# Which share of In replaced by Ga gives In (I4/mmm) the lattice parameter a we want

The question here is at which share of In replaced by Ga the lattice parameter a of In (I4/mmm) reaches 3.093 Å, within 0.020 Å. We answer it with r2SCAN-L calculations in VASP. Runs can only be done at the following settings: 0, 37.5, 87.5 and 100 %.

Starting at 100 %, we get 2.846 Å. The first run already used the setting at one end of the range, and the result came out too low. That leaves only the settings on one side, so the next run uses 87.5 %, which gives 2.916 Å.

The last two runs, joined by a straight line, point to about 56 %. So we take 37.5 %, the closest available setting, which gives 3.102 Å. The target of 3.093 Å is met within the tolerance, and the search ends here.